Screening crystals of space group C2/m for a given value of mean nearest-neighbour distance

This section searches 13 crystals of space group C2/m for one whose mean nearest-neighbour distance is 3.048 Å, within 0.040 Å. Each candidate is calculated in turn with PET-MAD-S 1.6 in UPET. The following table lists the candidates and their mean atomic masses, which are already known.

```json
[
  {"candidate": "NbWSi2Ge2", "mean atomic mass (u)": 80},
  {"candidate": "TaNbGa6", "mean atomic mass (u)": 87},
  {"candidate": "TaReSi4", "mean atomic mass (u)": 80},
  {"candidate": "HfW2SnS8", "mean atomic mass (u)": 77},
  {"candidate": "SbAsTe2S", "mean atomic mass (u)": 97},
  {"candidate": "Zr4Ta3N7", "mean atomic mass (u)": 72},
  {"candidate": "Ti5MoN6", "mean atomic mass (u)": 35},
  {"candidate": "YSc2N3", "mean atomic mass (u)": 37},
  {"candidate": "TaNbC2", "mean atomic mass (u)": 74},
  {"candidate": "Sn2Pb3Se5", "mean atomic mass (u)": 125},
  {"candidate": "NaAg4I5", "mean atomic mass (u)": 109},
  {"candidate": "NaCo2AgO4", "mean atomic mass (u)": 39},
  {"candidate": "NbWSi4", "mean atomic mass (u)": 65}
]
```

For crystals of space group C2/m, earlier results indicate that the mean atomic mass and the mean nearest-neighbour distance tend to rise together: a higher mean atomic mass mostly means a larger mean nearest-neighbour distance. The choice of candidates follows this.

Starting with YSc2N3, the calculation gives 2.258 Å.

With the value too low, a candidate with a higher mean atomic mass follows. SbAsTe2S, whose mean atomic mass is 97 u, gives 2.693 Å.

This is too low, so a crystal with a higher mean atomic mass is next: Sn2Pb3Se5, whose mean atomic mass is 125 u. It gives 3.036 Å.

This matches the target of 3.048 Å, so the search stops with this crystal.